Problem: at which shear strain between [100] and [010] does the mean nearest-neighbour distance of WMoTe4 (P2_1/m) reach 2.7364 Å, within 0.0006 Å? We answer this with PBE+D3(BJ) calculations in VASP 6.6.1. Calculations are available only at the following settings: 0, +1.5, +3 and +4.5 %.

To start, we try 0 %, which gives 2.7380 Å. Here the first result is too high, and it came from an extreme setting. That leaves settings on one side only. Taking +3 % next, we obtain 2.7323 Å. The linear estimate from the last two runs is about +0.8 %. Taking the nearest setting, +1.5 %, we find 2.7352 Å. The settings 0 % and +1.5 % are neighbours, and the target of 2.7364 Å lies between their results, yet neither result is close enough. The nearer one is +1.5 %, with 2.7352 Å. A straight line between the two results reaches the target at about +0.9 %.